Longitudinal speed of sound as a selection criterion for crystals with the rock-salt structure

From a set of 9 crystals with the rock-salt structure, a crystal with a longitudinal speed of sound of 5.80 km/s is sought, with a tolerance of 0.20 km/s. The longitudinal speed of sound is computed for one candidate at a time using PBE in the unnamed code. The following table lists the candidates and their known mean atomic mass.

| candidate | mean atomic mass (u) |
|---|---|
| InN | 64.41 |
| SnSb | 120.23 |
| ScSb | 83.36 |
| ScN | 29.48 |
| SnP | 74.84 |
| BaTe | 132.47 |
| ScAs | 59.94 |
| NbC | 52.46 |
| ScP | 37.97 |

Among crystals with the rock-salt structure, a higher mean atomic mass has mostly been found together with a lower longitudinal speed of sound in earlier results, and the search is directed accordingly.

The search begins with ScN. Its longitudinal speed of sound is calculated to be 9.75 km/s. As the result is too high, a candidate with a higher mean atomic mass is taken next. For ScSb (83.36 u), the calculation gives 4.56 km/s. The straight line through the two latest results reaches the target at a mean atomic mass near 70.49 u. SnP, whose mean atomic mass of 74.84 u is the closest among those left, gives 4.70 km/s. This is too low, so a crystal with a lower mean atomic mass is chosen next: ScAs, with a mean atomic mass of 59.94 u. It gives 5.71 km/s. This crystal meets the criterion, and no further candidates need to be examined.